Na4SnS4 (P-42_1c): thickness of a film with (001) faces required for a target minimum direct gap

Aim: find the thickness of a film with (001) faces at which Na4SnS4 (P-42_1c) has a minimum direct gap of 2.078 eV, within 0.003 eV. Calculations with PBE in VASP. Available settings for the runs: 3.5, 7, 10.5 and 14 Å. No other values can be run.

First run at 10.5 Å: 2.070 eV.

With the value too low and only one run so far, the next run is at 7 Å. It gives 2.077 eV.

That meets the target 2.078 eV within tolerance. Search stopped after two runs.